**Finding the right strain along [010] under uniaxial stress for the density of NbW3Mo2 (Amm2)**

Which strain along [010] under uniaxial stress puts the density of NbW3Mo2 (Amm2) at 14.16 g/cm³, allowing 0.01 g/cm³ either way? Runs with PET-MAD-S 1.6 in UPET 0.3.1 provide the answer. The calculations could be run only at 0, +0.75, +1.5 and +2.25 %.

The search begins at 0 %, which gives 14.30 g/cm³.

The result is too high. Basic physics says that stretching a crystal usually lowers its density. This makes +1.5 % the sensible next setting. It returns 14.21 g/cm³.

Following a straight line through the last two points leads to about +2.33 %. The nearest setting on offer is +2.25 %, and it yields 14.16 g/cm³.

That is within the tolerance, so the search ends here.